The question here is which strain along [0001] under uniaxial stress gives Si4GeC3 (P6_3mc) a minimum direct gap of 0.53 eV, within 0.02 eV. It is answered by a series of HSE06 calculations in VASP. All structures had first been relaxed using PBEsol, and these calculations start from the relaxed geometries. Calculations are available only at the settings -4.5, -3, -1.5 and 0 %.

The first run, at −4.5 %, gives 0.28 eV. The result of the first run, made at an end of the range, is too low. Only settings on one side are left, and −1.5 % comes next, giving 0.54 eV. Since this value is within the tolerance of the target value, no further runs are needed. Between the runs, an interpolated estimate gives about −1.62 % as the setting for exactly 0.53 eV.